Selection from crystals that contain arsenic by minimum optical phonon frequency

Among 8 crystals that contain arsenic, one with a minimum optical phonon frequency of 36.3 cm⁻¹, within 1.0 cm⁻¹, was sought. Each candidate was calculated in turn with r2SCAN in the unnamed plane-wave code. Each candidate's mean atomic mass, known beforehand, is given in the table below.

| candidate | mean atomic mass (u) |
|---|---|
| Ga4AsP3 (Amm2) | 55.8 |
| CaInAsO (P6_3mc) | 61.5 |
| Al2GaB2As5 (Imm2) | 52.0 |
| Ga4SbAsP2 (Cm) | 67.2 |
| Ga4SbAsP2 (I-42m) | 67.2 |
| Al3Sb2As (Imm2) | 66.6 |
| AlIn5As2P4 (P3m1) | 72.9 |
| Al2Ga2SbAs3 (Amm2) | 67.5 |

The choice was guided by earlier results for crystals that contain arsenic, in which a higher mean atomic mass mostly went with a lower minimum optical phonon frequency.

The first candidate was Ga4AsP3, with a minimum optical phonon frequency of 72.8 cm⁻¹.

The value was above the target. A higher mean atomic mass was needed, and Al2Ga2SbAs3, at 67.5 u, gave 52.5 cm⁻¹.

Drawing a straight line through the last two results gave a mean atomic mass of about 76.8 u. AlIn5As2P4, at 72.9 u, was closest among those left and gave 30.1 cm⁻¹.

No untried candidate was found with a mean atomic mass between 67.5 u and 72.9 u, the range in which the results and the search rule placed the wanted crystal. The nearest value recorded was 30.1 cm⁻¹, for AlIn5As2P4. The search was closed at that point.